### Search for a target maximum zone-centre phonon frequency without LO shift among crystals with the antifluorite structure

The maximum zone-centre phonon frequency without LO shift of 11 crystals with the antifluorite structure is calculated one candidate at a time, with PBEsol in Quantum ESPRESSO, until one comes within 10.0 cm⁻¹ of 531.9 cm⁻¹.

The table below lists the volume per atom of each candidate as obtained in earlier calculations.

| candidate | volume per atom (Å³) |
|---|---|
| In2Pd | 21.31 |
| Co2P | 11.00 |
| Pd2Si | 15.09 |
| Li2Se | 17.52 |
| Li2O | 8.02 |
| Rb2Te | 49.94 |
| Ni2Si | 12.09 |
| Li2Te | 22.34 |
| Rb2O | 24.94 |
| Li2S | 15.07 |
| Ru2P | 13.77 |

Among crystals with the antifluorite structure, earlier calculations indicate that those with a larger volume per atom generally have a lower maximum zone-centre phonon frequency without LO shift, and the selection was made on this basis.

Starting with Li2Te, the calculated value is 307.0 cm⁻¹.

The result lies below the target, so Li2O, whose volume per atom is smaller at 8.02 Å³, is calculated next. It yields 534.2 cm⁻¹.

Its value lies within the tolerance, and it is thus the crystal sought.